Substitution energy of cobalt-doped crystals: screening for a target value

A crystal with a substitution energy of 0.86 eV (tolerance 0.06 eV) is sought among 10 cobalt-doped crystals. Each candidate is calculated in turn, using PBEsol in the unnamed plane-wave code. The distance to the site's neighbours of each candidate, taken from earlier calculations, is listed below.

```
candidate  crystal structure                      defect  mean distance to neighbours (Å)
MnPt8                 I4/mmm  Co-doped, cell of 27 atoms                            2.724
RuB2                    Pmmn  Co-doped, cell of 48 atoms                            2.114
Rh3Si2                 P-3m1  Co-doped, cell of 30 atoms                            2.612
VIr3              Cu3Au type  Co-doped, cell of 32 atoms                            2.643
Ir3W                P6_3/mmc  Co-doped, cell of 24 atoms                            2.691
Si3Ge                  P-4m2  Co-doped, cell of 32 atoms                            2.210
Si                      Cmcm  Co-doped, cell of 60 atoms                            2.222
MnPd               CsCl type  Co-doped, cell of 32 atoms                            2.542
MnAl12                  Im-3  Co-doped, cell of 52 atoms                            2.661
Si13Sn                    R3  Co-doped, cell of 28 atoms                            2.258
```

Previous results show that, for cobalt-doped crystals, the distances to the site's neighbours and substitution energies mostly move in opposite directions: a larger distance to the site's neighbours goes with a lower substitution energy. The choice was made accordingly.

The first candidate is Co-doped MnPt8. Its substitution energy comes out as 0.18 eV. To raise the value, Co-doped MnPd is calculated (distance to the site's neighbours 2.542 Å, smaller): 0.85 eV. This result meets the target of 0.86 eV, so the crystal sought has been found, after two runs.